The task is to determine the strain along [11-20] under uniaxial stress that brings the volume per atom of SiC (P-6m2) to 13.62 Å³ within 0.01 Å³. All runs use rev-vdW-DF2 in VASP. The set of permitted settings is -3, -2, -1 and 0 %. Runs outside this set are not possible.

The search starts at −1 %, which gives 13.71 Å³. The current value is too high. Since stretching a crystal usually gives it more volume, the next run uses −3 %. It gives 13.51 Å³. By a linear estimate, the target lies at about −1.9 %. Running at the nearest available setting, −2 %, gives 13.62 Å³. This is within tolerance of the target, and the search ends.